Screening crystals that contain zinc for a desired formation energy

Among 9 crystals that contain zinc, one with a formation energy of -0.3569 eV/atom within 0.0100 eV/atom is sought. Candidates are calculated one after the other with PW91 using GPAW.

The mean nearest-neighbour distance of each candidate is known from earlier calculations and is listed in the following table.

| candidate | structure | mean nearest-neighbour distance (Å) |
|---|---|---|
| SrZn2Ga2 | P4/nmm | 2.74 |
| BaZn2Ga2 | P4/nmm | 2.83 |
| ZnPbS2 | R-3m | 2.70 |
| ZrZn2 | cubic Laves | 2.76 |
| Mg3ZnO4 | Pm-3m | 2.13 |
| ZnHgSiSe4 | I-4 | 2.39 |
| LiZn2Ni | Heusler | 2.55 |
| Zn3CdSe4 | Amm2 | 2.49 |
| CaZn2Ga2 | P4/nmm | 2.67 |

As earlier results for crystals that contain zinc show, those with a larger mean nearest-neighbour distance mostly have a higher formation energy as well, and this relationship informs the order in which candidates are examined.

The search begins with Mg3ZnO4, for which the calculation gives -2.4058 eV/atom. To raise the result, a candidate with a larger mean nearest-neighbour distance is selected, namely BaZn2Ga2 (2.83 Å). It yields -0.3421 eV/atom. The straight line defined by the last two results reaches the target at a mean nearest-neighbour distance of approximately 2.82 Å. The next calculation is therefore made for ZrZn2, whose mean nearest-neighbour distance of 2.76 Å is closest, and gives -0.2852 eV/atom. The result for ZrZn2 moved away from the target, contrary to the rule of thumb, which shows that the mean nearest-neighbour distance is not the only factor. Since the result exceeds the target, the next candidate is chosen with a smaller mean nearest-neighbour distance. This is SrZn2Ga2, with a mean nearest-neighbour distance of 2.74 Å, and its calculation yields -0.3598 eV/atom. As this value is within the tolerance of the target, the search is concluded, and this crystal is the one sought.